Which of 12 crystals that contain aluminium has a band gap of 1.918 eV, within 0.100 eV? Candidates are calculated one at a time with PBEsol in GPAW. Previous calculations give these mean nearest-neighbour distances for the candidates.

| candidate | mean nearest-neighbour distance (Å) |
|---|---|
| NaAlTe2 (I-42d) | 2.7366 |
| ScAlGa2O6 (R3) | 1.9390 |
| Sr5AlHg4 (P4/mmm) | 3.3932 |
| Sr2TaAlS6 (C2/m) | 2.4956 |
| LiAlBr4 (Cmmm) | 2.5067 |
| YAlInN3 (P4mm) | 2.1402 |
| SrTiAl2O6 (R32) | 1.9096 |
| AlGaBi2 (P3m1) | 2.7392 |
| NbMn2Al (Heusler) | 2.5710 |
| AlAgO2 (P6_3/mmc) | 1.9668 |
| ZrZnAl2N4 (Pm) | 1.9257 |
| AlAgSe2 (I-42d) | 2.4565 |

Guiding the choice: in earlier results for crystals that contain aluminium, those with a larger mean nearest-neighbour distance mostly had a smaller band gap.

For Sr2TaAlS6, the first candidate, the calculated band gap is 0.633 eV. Too low. Next is AlAgO2, which has a smaller mean nearest-neighbour distance (1.9668 Å), giving 1.558 eV. Below target, so the next pick is SrTiAl2O6, whose mean nearest-neighbour distance, 1.9096 Å, is smaller. Result: 1.930 eV. Found it. This crystal meets the tolerance after three runs.